## On the pressure required for a prescribed density of EuAl9Co2 (P6/mmm)

We determine the pressure at which the density of EuAl9Co2 (P6/mmm) reaches 4.65 g/cm³ to within 0.03 g/cm³, using PET-OMat-S calculations performed with UPET. Runs could be performed exclusively at 0, 5, 10 and 15 GPa, and no intermediate settings were considered.

The first run, at 0 GPa, gives 4.07 g/cm³.
The value obtained so far is too low. Since pressure raises the density, the next run used 5 GPa, which gave 4.30 g/cm³.
The direction was right but the step too small. A run at 10 GPa, further along, gives 4.49 g/cm³.
The straight line through the preceding two runs meets the target at roughly 14.2 GPa. At the nearest available setting, 15 GPa, the result is 4.67 g/cm³.
With this result inside the tolerance, the search is complete after four runs in total.